Target band gap within crystals of 5 elements

Target: a band gap of 1.39 eV, within 0.20 eV, among 12 crystals of 5 elements. Calculations run one candidate at a time, with HSE06 in VASP. Geometries come from an earlier relaxation with r2SCAN. Each candidate is listed with its mean atomic mass, which is already known.

| candidate | mean atomic mass (u) |
|---|---|
| Al2In6Sb2As5P (Imm2) | 87 |
| ZrTiSnPb3O9 (Pm) | 68 |
| LaYTaNbO8 (P2) | 52 |
| Al4In6As2P7N (Pm) | 59 |
| Ti3Al3Co2IrRu3 (Imm2) | 70 |
| LaLuTaNbO8 (P2) | 60 |
| CuAgHgSnTe4 (I-4) | 125 |
| RbKSn8P6O24 (R3) | 41 |
| MgZnHg6Se2S6 (Cm) | 103 |
| Zn2Ge2SbAsP2 (P1) | 67 |
| Mg3ScAl3In2O12 (Cm) | 30 |
| RbKInCuCl6 (R-3m) | 52 |

In crystals of 5 elements, mean atomic mass is a useful guide, since earlier results mostly pair a higher mean atomic mass with a smaller band gap.

LaLuTaNbO8 is calculated first and gives 5.04 eV.

Since the value is too high, MgZnHg6Se2S6 is tried next for its higher mean atomic mass of 103 u. It gives 1.00 eV.

To raise the result, the next crystal has a lower mean atomic mass: Ti3Al3Co2IrRu3, at 70 u. Its calculation gives 0.70 eV.

The result for Ti3Al3Co2IrRu3 moved away from the target, against the rule of thumb, so the mean atomic mass is not all that counts. The search goes on. Since the value is too low, Zn2Ge2SbAsP2 is tried next for its lower mean atomic mass of 67 u. It gives 1.25 eV.

That meets the target of 1.39 eV: Zn2Ge2SbAsP2 gives 1.25 eV.